**Search of films with (110) faces for a wanted surface energy**

Calculations with r2SCAN in VASP were used to find, among 15 films with (110) faces, one whose surface energy is 2.3 J/m², within 0.1 J/m². One candidate was calculated at a time. The mean nearest-neighbour distance of each candidate is known from earlier calculations and is listed below.

```
candidate        crystal structure    film  mean nearest-neighbour distance (Å)
ZrAu2(110)                  I4/mmm  12.5 Å                               2.8923
CsTlICl(110)                  P4mm  13.7 Å                               3.1642
NbP(110)                    I4_1md   7.1 Å                               2.4584
PbO2(110)                   rutile  14.1 Å                               2.1404
Cs2NaInCl6(110)              Fm-3m  14.8 Å                               2.7571
BaSe(110)                rock salt   6.9 Å                               3.2535
Al3NiCuPt(110)                P4mm   4.2 Å                               2.4832
Na3BrCl2(110)               I4/mmm  11.4 Å                               2.7884
LiSi2N3(110)                Cmc2_1  13.8 Å                               1.7452
PbS(110)                 rock salt   8.3 Å                               2.7364
BP(110)                zinc blende  19.2 Å                               1.9445
InCuSe2(110)                 I-42d   8.2 Å                               2.4172
SiN2(110)                     Pa-3   7.9 Å                               1.5974
MnPt(110)                   P4/mmm  10.1 Å                               2.6715
Ir(110)                        fcc  16.3 Å                               2.6599
```

Earlier results for films with (110) faces show that those with a larger mean nearest-neighbour distance mostly have a lower surface energy, and this was used to guide the choice of candidates.

1. The search was started with CsTlICl(110), which gave 0.1 J/m².
2. To bring the result up, NbP(110) was taken next, as its mean nearest-neighbour distance of 2.4584 Å is smaller. It gave 2.3 J/m².

This agrees with the target of 2.3 J/m² within the tolerance, and the search was concluded with this crystal. In total, two runs were made.